Choosing the biaxial strain in the (110) plane for a desired mean nearest-neighbour distance in LiVMnF6 (P4_2nm)

The target is a mean nearest-neighbour distance of 1.9669 Å for LiVMnF6 (P4_2nm), with a tolerance of 0.0010 Å, and the setting to be varied is the biaxial strain in the (110) plane. The calculations are done with r2SCAN in VASP. Only the settings -2.25, -1.5, -0.75 and 0 % are available for the runs.

At 0 %, the first run gives a value of 1.9700 Å.

Stretching a crystal usually moves its atoms apart, as is known from physics. With the current value too high, this fixes the side on which the next setting lies, and -0.75 % was therefore run. Its result was 1.9664 Å.

This result lies close enough to the target, so no further runs are needed.